Of 14 crystals of four elements, one is sought whose effective hole mass comes to 2.0 mₑ, within 0.1 mₑ. Each candidate is calculated in turn with r2SCAN in VASP 6.6.1. Structural relaxation preceded these calculations and used PBE. The following table lists the minimum direct gap for every candidate, taken from earlier calculations.

| candidate | minimum direct gap (eV) |
|---|---|
| Al6Sb2As3P (P3m1) | 0.793 |
| AlGaBi2O6 (R-3) | 3.091 |
| Al2GaBN4 (P3m1) | 3.691 |
| CdPb4Te2Se3 (Cm) | 0.960 |
| Rb2BaSrBr6 (P2_1/c) | 5.045 |
| Al4Ga4P7N (Cm) | 0.548 |
| AlGaInP3 (Imm2) | 1.776 |
| AlIn5As4P2 (Pm) | 0.432 |
| Al5InAs3P3 (Cm) | 1.654 |
| YGaBN3 (P3m1) | 1.537 |
| YSc6InN8 (Cmmm) | 0.838 |
| Y2ScAlO6 (R3) | 5.212 |
| Ga6SbAsP4 (Cm) | 0.489 |
| LuYAl2O6 (I-42m) | 4.383 |

The search is guided by a trend seen in earlier results for crystals of four elements: where the minimum direct gap is larger, the effective hole mass is mostly larger as well.

The first candidate is LuYAl2O6, with an effective hole mass of 1.1 mₑ.

The result is too low. A crystal with a larger minimum direct gap follows, Y2ScAlO6 at 5.212 eV, and gives 2.0 mₑ.

At 2.0 mₑ, Y2ScAlO6 reaches the target of 2.0 mₑ, after two runs.